**Matching a target change in volume per atom within point defects in crystals that contain tungsten**

I look for a change in volume per atom of -0.894 %, within 0.200 %, among 10 point defects in crystals that contain tungsten. Each candidate is calculated separately with PBE+D3(BJ) in VASP. From previous calculations, the candidates have the following distances to the site's neighbours:

\begin{tabular}{lrrr}
\hline
candidate & crystal structure & defect & mean distance to neighbours (Å) \\
\hline
NbWSe3S & Pm & 16.7\% Cl & 2.494 \\
NbWS4 & R3m & Sb-doped, cell of 24 atoms & 2.591 \\
WTeSe & P3m1 & 25\% Bi & 2.957 \\
WMo3Se4S4 & P3m1 & 6.25\% As & 2.515 \\
VW2MoS8 & Pmm2 & Sb-doped, cell of 24 atoms & 2.544 \\
W2SeS3 & Pmm2 & 12.5\% Sb & 2.546 \\
VWS4 & P-6m2 & P-doped, cell of 24 atoms & 2.422 \\
WMoSe2S2 & P-6m2 & Ga-doped, cell of 24 atoms & 2.557 \\
W3MoSeS7 & P3m1 & Sb-doped, cell of 48 atoms & 2.777 \\
W4Te3Se5 & P3m1 & 20\% P & 2.396 \\
\hline
\end{tabular}

Earlier results for point defects in crystals that contain tungsten show that those with a larger distance to the site's neighbours mostly have a larger change in volume per atom. I use this to choose candidates.

Starting with WMo3Se4S4 with 6.25% As: -0.162 %. That is above the target. Next is P-doped VWS4, with a smaller distance to the site's neighbours of 2.422 Å. Result: -0.878 %. This crystal meets the target. Done after two runs.